I looked for one of 12 crystals that contain arsenic with a minimum direct gap of 0.919 eV within 0.040 eV, calculating the candidates one by one with PBE in the unnamed code. Here are the formation energies of the candidates, as known from previous calculations:

| candidate | structure | formation energy (eV/atom) |
|---|---|---|
| Al4GaAs4P | R3m | -0.484 |
| Al2In2AsP3 | Amm2 | -0.400 |
| GaAuAsCl | I2_12_12_1 | -0.323 |
| Al2B2AsP3 | Amm2 | -0.205 |
| Al3SbAs2 | Pm | -0.357 |
| K2TaAsO6 | Fm-3m | -1.927 |
| AlGa3As2P2 | Cm | -0.415 |
| Al4SbAs2P | R3m | -0.403 |
| Sb2As2Te3S3 | C2/m | -0.078 |
| Al3GaInAs5 | R3m | -0.393 |
| MgGeAs2 | Pna2_1 | -0.267 |
| Al6Sb3As2P | P31m | -0.297 |

Past results for crystals that contain arsenic show the formation energy and minimum direct gap moving in opposite directions for the most part, with a higher formation energy generally meaning a smaller minimum direct gap. That shaped the order of the search.

Al4GaAs4P was calculated first and gave a minimum direct gap of 1.257 eV. Being above the target, this pointed towards a higher formation energy, so I took Sb2As2Te3S3 next, with a formation energy of -0.078 eV/atom, and got 0.582 eV. A linear estimate based on the last two runs points to a formation energy of about -0.281 eV/atom, so I took MgGeAs2, whose formation energy of -0.267 eV/atom is the nearest remaining. It gave 0.642 eV. Being below the target, this pointed towards a lower formation energy, so I took AlGa3As2P2 next, with a formation energy of -0.415 eV/atom, and got 1.026 eV. Drawing a straight line through the two latest results gives about -0.374 eV/atom for the formation energy. Al3SbAs2, at -0.357 eV/atom, is the nearest of the remaining crystals, and its result was 0.898 eV. So the answer is Al3SbAs2, at 0.898 eV, found in five runs.